# In search of the right biaxial strain in the (001) plane: the density of Bi2S3 (Pnma)

Calculations with PBE+D3(BJ), performed in Quantum ESPRESSO, are used to locate the biaxial strain in the (001) plane at which Bi2S3 (Pnma) has a density of 7.14 g/cm³, within 0.02 g/cm³. Calculations are available only at the following settings: -2.4, -1.2, 0, +1.2 and +2.4 %.

The first run, at 0 %, gives 7.05 g/cm³.

It is well established that stretching a crystal usually lowers its density. As the current result was too low, the setting −1.2 % was the sensible next choice, and it returned 7.15 g/cm³.

The value is acceptably close to 7.14 g/cm³, and no further runs are required.

Between the runs, the value should pass through exactly 7.14 g/cm³ at approximately −1.08 %.